This search goes through 11 films that contain arsenic to find one with an ionisation energy of 5.38 eV within 0.05 eV. The calculations use WC in GPAW 26.7.0, one crystal at a time. The crystal structures used here had been relaxed beforehand with r2SCAN. Earlier calculations provide the band gap for every candidate, as summarised below.

| candidate | crystal structure | film | band gap (eV) |
|---|---|---|---|
| GaIn2SbAs2(010) | Imm2 | 19.3 Å | 0.288 |
| Ga2AsN(11-20) | R3m | 3.6 Å | 2.214 |
| CaBe2As2(11-20) | P-3m1 | 5.8 Å | 1.103 |
| InAs(001) | Pa-3 | 11.1 Å | 0.418 |
| Ga5Sb3As2(100) | Imm2 | 4.2 Å | 1.220 |
| Ga2InAs2P(100) | Imm2 | 8.1 Å | 1.147 |
| LuZnCuAs2(11-20) | P3m1 | 8.1 Å | 0.547 |
| In3AsP2(11-20) | P3m1 | 8.4 Å | 1.089 |
| Ga3AsN2(010) | Cmc2_1 | 8.9 Å | 1.217 |
| YAsO4(001) | I4_1/a | 11.1 Å | 3.874 |
| AlGaSbAs(11-20) | R3m | 8.3 Å | 0.847 |

In earlier results for films that contain arsenic, crystals with a larger band gap were mostly found to have a higher ionisation energy. This is taken into account when selecting the next candidate. The search begins with Ga5Sb3As2(100). Its calculated ionisation energy is 4.91 eV. To bring the value up, we go to a larger band gap. The candidate Ga2AsN(11-20), at 2.214 eV, gives 5.38 eV. Since this is within the tolerance of the target, no further crystals need to be examined.